## Finding a suitable band gap among crystals that contain lanthanum

This page records a search among 11 crystals that contain lanthanum for a band gap of 3.33 eV (tolerance 0.10 eV). Each candidate was calculated individually with r2SCAN+rVV10 as implemented in VASP. The crystal structures used here had previously been relaxed with r2SCAN. Each candidate is listed below together with its known mean atomic mass.

```
candidate    structure  mean atomic mass (u)
La2In8Rh        P4/mmm                118.12
LaVO4         I4_1/amd                 42.31
La10Sn6ICl       P-31m                125.76
LaSi              Pnma                 83.50
CsLaSn2O6       P4/mmm                 60.52
LaTeO             Cmce                 94.17
La2AlBiO6         C2/m                 60.98
LaLuO3            C2/m                 72.38
LaPd2Sb2        P4/nmm                119.05
LaZrNO2     I2_12_12_1                 55.23
LaAl2BiO6       P4/nbm                 49.78
```

For crystals that contain lanthanum, earlier results indicate that the band gap is mostly smaller where the mean atomic mass is higher. The choice of candidates follows this tendency.

1. The value obtained for LaSi, the starting candidate, is 0.00 eV.
2. The value lies below the target. LaVO4, whose mean atomic mass is lower at 42.31 u, is therefore calculated next and gives 3.37 eV.

This is the crystal that was looked for, and the search concludes after two runs.